The task is to find, among 12 crystals of space group P4/mmm that contain palladium, one with a longitudinal speed of sound of 5.08 km/s, within 0.04 km/s. Candidates are calculated one by one with EAM in LAMMPS 22 Jul 2025. Below are the candidates with their mean nearest-neighbour distance, taken from earlier calculations.

```
candidate  mean nearest-neighbour distance (Å)
Fe6PdPt                                  2.573
FeNiPd2                                  2.641
Fe7Pd6Pt                                 2.641
Co6PdPt                                  2.561
Fe8Co7Pd                                 2.462
PdPt                                     2.743
Fe3Pd4Pt                                 2.661
FePdPt2                                  2.690
FeNi2Pd                                  2.585
Ni3Pd                                    2.506
AuPd                                     2.815
CoNi6Pd                                  2.500
```

For crystals of space group P4/mmm that contain palladium, mean nearest-neighbour distance and longitudinal speed of sound mostly move in opposite directions in earlier results. A larger mean nearest-neighbour distance thus points to a lower longitudinal speed of sound. This rule is limited to crystals of space group P4/mmm that contain palladium.

For the first candidate, AuPd, the longitudinal speed of sound is 3.78 km/s.

Since the result is too low, the next choice is Ni3Pd, with a smaller mean nearest-neighbour distance of 2.506 Å. The calculation gives 4.91 km/s.

The result is below the target, so we pick a crystal with a smaller mean nearest-neighbour distance. This is Fe8Co7Pd, with 2.462 Å. It yields 5.57 km/s.

The last two results, joined by a straight line, suggest a mean nearest-neighbour distance of about 2.495 Å. Next is CoNi6Pd, whose mean nearest-neighbour distance of 2.500 Å comes nearest. It gives 5.32 km/s.

The range from 2.500 Å to 2.506 Å is where the wanted mean nearest-neighbour distance should lie. That range follows from the results so far and the rule that guided the search. It contains no untried candidate. The closest result was 4.91 km/s, for Ni3Pd. The search ends here without a match.